VASP calculations with PBEsol guide the search. The target is a lattice parameter a of 3.726 Å for ZrHfTi2Si4 (Pmmm), within 0.005 Å. We vary the pressure. We can run the calculation only at 0, 5, 10 and 20 GPa.

We start at 0 GPa. The result is 3.737 Å.

Here pressure usually shortens the lattice parameters. Our result is too high, so 5 GPa is the sensible next step. It yields 3.710 Å. We find no suitable setting. The target of 3.726 Å falls between the results for the neighbouring settings 0 GPa and 5 GPa. Both lie outside the tolerance. Of the two, 0 GPa comes closest with 3.737 Å. Interpolating in a straight line, we estimate the target at about 2.0 GPa.